**A search among crystals of space group P2_1/c for a given Debye temperature**

The goal is a Debye temperature of 590 K, within 10 K, among 12 crystals of space group P2_1/c. The candidates are calculated one by one with MACE-MPA-0 in MACE.

For guidance, the table below gives the known mean atomic mass of each candidate.

\begin{tabular}{lr}
\hline
candidate & mean atomic mass (u) \\
\hline
SiAs2O7 & 29 \\
YScGa2O6 & 37 \\
Ca2SiO4 & 25 \\
HfTaO4 & 71 \\
PdPtSe4 & 103 \\
La2YScO6 & 51 \\
GeSnO4 & 43 \\
IrRuO4 & 60 \\
Ca2GeO4 & 31 \\
SiSnSe4 & 77 \\
Ti2SiGe & 49 \\
IrRuSe4 & 102 \\
\hline
\end{tabular}

The choice is guided by a pattern seen in earlier results for crystals of space group P2_1/c: a higher mean atomic mass mostly comes with a lower Debye temperature.

The first candidate is IrRuO4, and its Debye temperature comes out as 536 K. Below target. The next choice is La2YScO6, with a lower mean atomic mass of 51 u. Its result is 461 K. The value for La2YScO6 moved against the expected direction, so the mean atomic mass is not all that counts here. We proceed with the remaining candidates. Because the result is too low, we choose SiAs2O7 next, whose mean atomic mass of 29 u is lower. Its value is 584 K. With this result the search is complete, as this crystal is the one we set out to find.